The density of Ga6SbAs3P2 (Cm) was to be brought to 4.5 g/cm³, within 0.1 g/cm³, by choosing the share of Ga replaced by Al. Each run used r2SCAN in VASP. Runs were possible only at 0, 33.3, 50, 83.3 and 100 %.

The first run, at 100 %, gave 3.4 g/cm³. The search opened at an extreme setting. The value there was under the target, so the next run moved inward to 50 %, which yielded 4.2 g/cm³. The last two results, joined by a straight line, pointed to about 31 %. The nearest setting was 33.3 %, which gave 4.5 g/cm³. The tolerance was met at this point, and the search for 4.5 g/cm³ was complete.